To find the share of O replaced by S at which Si2SnO6 (C2) has a mean nearest-neighbour distance of 1.831 Å (within 0.020 Å), I ran a series of PBEsol calculations with VASP. We can run the calculation at 0, 33.3, 50, 83.3 and 100 % and at no other setting.

A first calculation at 100 % comes out at 2.167 Å. The first run used the setting at the very end of the range, and its result was too high, so the search continued with the settings on the only side left, beginning with 83.3 %. It gave 2.003 Å. A linear estimate from the last two results points to roughly 66 %. Running at 50 %, the nearest setting to that, gives 1.831 Å. That is within the tolerance of the target, so the search stops here.